This search looks for the strain along [010] under uniaxial stress that brings the minimum direct gap of GeSnO4 (Cmmm) to 1.03 eV within 0.01 eV. All runs use LDA (VWN) in FLEUR. Before these calculations, all structures were relaxed with PBEsol. The available settings are -3, -1.5, 0, +1.5 and +3 %, and runs at settings in between are not possible.

The search begins at 0 %, which gives 0.89 eV. As the value is below the target and the direction is not yet known, a run at -1.5 % follows. The result is 0.96 eV. The linear estimate through the last two points is about -3.0 %. At -3 %, the nearest setting available, the result is 1.03 eV. That is close enough to 1.03 eV, and the search stops after three runs.